Here the task is to pick, out of 11 crystals with the rock-salt structure, one whose shear modulus is 93.30 GPa, within 2.00 GPa. Each candidate is run separately with PBE in ABINIT. Based on earlier calculations, the candidates have the following mean nearest-neighbour distance:

```
candidate  mean nearest-neighbour distance (Å)
InN                                     2.3538
CdS                                     2.7479
KCl                                     3.1903
GeSe                                    2.8310
MgS                                     2.6160
SnSe                                    3.0308
BaSe                                    3.3383
LiCl                                    2.5806
SnS                                     2.9223
NaCl                                    2.8548
PbS                                     3.0029
```

To pick the next candidate, it helps that earlier results for crystals with the rock-salt structure show the shear modulus mostly falling as the mean nearest-neighbour distance rises: a larger mean nearest-neighbour distance tends to mean a lower shear modulus.

A first run on SnSe yields 29.28 GPa. That is too low, so a crystal with a smaller mean nearest-neighbour distance comes next: InN, whose mean nearest-neighbour distance is 2.3538 Å. It gives 94.36 GPa. It falls within the tolerance, so the crystal has been found.